Which of 12 crystals that contain zinc has an effective electron mass of 0.287 mₑ within 0.010 mₑ? Candidates are calculated one at a time with LAK in VASP. The geometries used here come from an earlier relaxation with r2SCAN.

For each candidate, band gap is already available from earlier calculations:

```
candidate,structure,band gap (eV)
Zn8Te7Se,Pmm2,1.8
Zn6SeS5,P3m1,2.7
ZnIn2S4,Aem2,2.3
HfZn2SiO6,P2_1/c,4.3
ZnMoO4,I4_1/a,2.2
ZnCd7Se8,P3m1,1.5
ZnAlSbTe,R3m,1.9
ZnCd5Se5S,Cm,1.5
Na3LiZn2S4,Imm2,2.4
Zn2SnO4,Pbam,2.2
ZnGe2O5,P-1,3.1
NaZnBO3,C2/c,3.9
```

Within crystals that contain zinc, earlier results link a larger band gap to a larger effective electron mass in most cases. The selection relies on this.

Candidate 1: HfZn2SiO6. Result: 0.368 mₑ. The result is above the target, so the next candidate has a smaller band gap: NaZnBO3, at 3.9 eV. It gives 0.452 mₑ. The rule of thumb fails for NaZnBO3, whose result moved away from the target. The band gap is not the sole influence. Further candidates follow. To bring the value down, a crystal with a smaller band gap is taken: ZnGe2O5, at 3.1 eV. Its result is 0.285 mₑ. This crystal meets the target of 0.287 mₑ within tolerance. The search ends after three runs.